For Ge2SnTe2Se (Imm2), the biaxial strain in the (001) plane is sought at which the volume per atom comes to 29.396 Å³, with a tolerance of 0.070 Å³. Each run uses PBE as implemented in CP2K. The available runs are restricted to the settings 0, +1.2, +2.4 and +3.6 %.

The search starts at 0 %, where the result is 28.499 Å³. The last value was too low. Because stretching a crystal usually gives it more volume, the search continued at +1.2 %, where the value is 28.920 Å³.

A linear estimate from the last two runs places the target near +2.6 %. The closest setting available, +2.4 %, yields 29.367 Å³. The result agrees with the target of 29.396 Å³ within the tolerance, so no further run is needed.